Calculations with r2SCAN in the unnamed code are used to find, among 9 point defects in crystals that contain caesium, a crystal whose defect formation energy equals 6.173 eV to within 0.200 eV. Only one candidate is calculated at a time. The maximum shift of a host atom of each candidate, known from earlier calculations, is listed in the following table.

| candidate | crystal structure | defect | max. shift of a host atom (Å) |
|---|---|---|---|
| Cs2SiF6 | Fm-3m | Cs vacancy, cell of 35 atoms | 0.088 |
| ThCs2Cl6 | P-3m1 | Cl vacancy, cell of 26 atoms | 0.236 |
| Cs2LiYCl6 | Fm-3m | Cs vacancy, cell of 29 atoms | 0.072 |
| CsCaH3 | R-3m | O interstitial, −1% biaxial strain in the (111) plane, cell of 46 atoms | 1.036 |
| CsAgO | I4/mmm | H interstitial, cell of 37 atoms | 0.308 |
| CsAgC2 | P4_2/mmc | H interstitial, cell of 33 atoms | 0.575 |
| Cs3NbO8 | I-42m | Cs vacancy (8-fold site), cell of 47 atoms | 0.152 |
| Cs2PtCl3F3 | Fmm2 | Cl vacancy (site 2 of 2), cell of 35 atoms | 0.188 |
| Cs3RbF4 | Pm-3m | F vacancy (next to 4 Cs and 2 Rb), cell of 31 atoms | 0.173 |

Among point defects in crystals that contain caesium, earlier results indicate that the defect formation energy is mostly lower where the maximum shift of a host atom is larger. This trend was used in selecting candidates. The calculation for the Cs vacancy in Cs2SiF6, chosen as the first candidate, gives 7.851 eV. With the result above the target, the Cl vacancy in ThCs2Cl6 is selected next for its larger maximum shift of a host atom of 0.236 Å. This yields 4.604 eV. Based on a straight line through the last two values, the target lies at a maximum shift of a host atom of approximately 0.164 Å. The closest candidate not yet calculated is the F vacancy in Cs3RbF4, at 0.173 Å, and its result is 6.242 eV. This crystal is thus the one sought, and no further candidates were calculated. In total, three runs were made.